The aim is an in-plane stress of −3.444 GPa (tolerance 0.600 GPa) for La2AlGa3Ni2 (Amm2), to be reached by adjusting the biaxial strain in the (010) plane. All runs are carried out with VASP at the PBEsol level. The available settings are restricted to -3, -1.5, +1.5 and +3 %.

The first run, at −3 %, gives −6.681 GPa. The current value being too low, the next setting is taken on the side indicated by the fact that more stretching needs more tensile stress. At +1.5 %, 2.744 GPa is found. The last two runs, joined by a straight line, put the target at roughly −1.5 %. The run is made at −1.5 %, the nearest available setting, and gives −3.119 GPa. The result agrees with the target, −3.444 GPa, to within the tolerance. The search is therefore stopped.